Finding the biaxial strain in the (100) plane that brings KSrVO4 (Pnma) to a chosen density

This search asks which biaxial strain in the (100) plane gives KSrVO4 (Pnma) a density of 3.709 g/cm³, to within 0.020 g/cm³. Each step is a PBE calculation in VASP 6.6.1. We can compute the crystal only at -3, -1.5, 0, +1.5 and +3 %.

At 0 %, the calculation returns 3.561 g/cm³.
The value so far is too low. Since stretching a crystal usually lowers its density, the next run moves to -3 %, which gives 3.718 g/cm³.
This result lies close enough to the target of 3.709 g/cm³, and the search ends after two runs.
An interpolation between the runs places exactly 3.709 g/cm³ near -2.83 %.